To find which of 11 crystals of three elements reaches a shear modulus of 36.8 GPa within 4.0 GPa, calculations with MACE-MPA-0 in MACE are made candidate by candidate. Listed below is the volume per atom of each candidate, taken from earlier calculations.

| candidate | structure | volume per atom (Å³) |
|---|---|---|
| ScNiP | half-Heusler | 15.0 |
| Ni3Ag3Sn2 | P4mm | 16.2 |
| GaBiTe3 | C2/m | 31.9 |
| MnSnSe3 | R3 | 24.9 |
| Ni3PtSi8 | R-3m | 14.2 |
| ScInSe3 | P6_3/mmc | 27.3 |
| FeCoB2 | P2_1/m | 7.8 |
| CdCuO2 | R3m | 14.2 |
| ZnTeO4 | Pnma | 14.3 |
| ZrMoSi4 | F222 | 15.0 |
| AlCuAg2 | P4/mmm | 15.6 |

Earlier results for crystals of three elements show that those with a larger volume per atom mostly have a lower shear modulus, which guides the choice among these candidates.

For FeCoB2, the first candidate, the result is 149.9 GPa.

That is too high, so a crystal with a larger volume per atom comes next: MnSnSe3, whose volume per atom is 24.9 Å³. It gives 16.4 GPa.

The value falls short, so the choice falls on a smaller volume per atom: Ni3Ag3Sn2 (16.2 Å³) yields 28.5 GPa.

Next, because the value is too low, comes ScNiP, whose volume per atom of 15.0 Å³ is smaller. Its result is 67.7 GPa.

With the result above the target, AlCuAg2 is chosen for its larger volume per atom of 15.6 Å³. It gives 33.7 GPa.

The crystal thus meets the target within the tolerance, and the search ended.